Calculations with GFN1-xTB in tblite were run on one candidate at a time to find which of 11 crystals of three elements had a maximum zone-centre phonon frequency without LO shift of 526.1 cm⁻¹, within 20.0 cm⁻¹.

For each candidate, mean nearest-neighbour distance was available from earlier calculations and is shown here.

| candidate | structure | mean nearest-neighbour distance (Å) |
|---|---|---|
| Si5Ge5C2 | P3m1 | 2.2087 |
| Cu2BrCl | P3m1 | 2.4232 |
| Ga5As4N | R3m | 2.3544 |
| Ga4SbAs5 | Cm | 2.4932 |
| Si4GeSn3 | Cm | 2.4887 |
| In5As4P | I-4 | 2.6059 |
| Si7GeSn2 | R3m | 2.4385 |
| In4SbAs3 | P-43m | 2.6667 |
| Si4PbC5 | P3m1 | 1.9415 |
| B4AsP3 | I-42m | 1.9876 |
| V4C3N | Pm-3m | 2.0529 |

Among crystals of three elements, a larger mean nearest-neighbour distance had mostly gone with a lower maximum zone-centre phonon frequency without LO shift in earlier results, and the choice was guided by this.

The first calculation, for B4AsP3, gave 763.3 cm⁻¹.

The value was too high. The search moved to a larger mean nearest-neighbour distance with Ga5As4N (2.3544 Å), which gave 433.2 cm⁻¹.

The last two results, joined by a straight line, suggested a mean nearest-neighbour distance of about 2.2512 Å. The next run was therefore for Si5Ge5C2, at 2.2087 Å, and gave 715.0 cm⁻¹.

The search ended without a match. Based on the results so far and the rule that guided the search, the wanted crystal was expected to have a mean nearest-neighbour distance between 2.2087 Å and 2.3544 Å, but none of the untried candidates fell in that range. The closest result was that of Ga5As4N, at 433.2 cm⁻¹.